# Locating the pressure at which Al (fcc) reached the desired electron–phonon coupling constant

In this section, the pressure was sought at which the electron–phonon coupling constant of Al (fcc) reached 0.309 to within 0.006. The runs were made with r2SCAN in the unnamed plane-wave code. Calculations could be performed at 0, 3, 6, 9 and 12 GPa, and at these settings alone.

At 3 GPa, the first calculation yielded 0.338.

As the result lay above the target and the direction was not yet known, a second run was made at 6 GPa. This gave 0.305. Since the value was within the tolerance, the search concluded, having required two runs in all.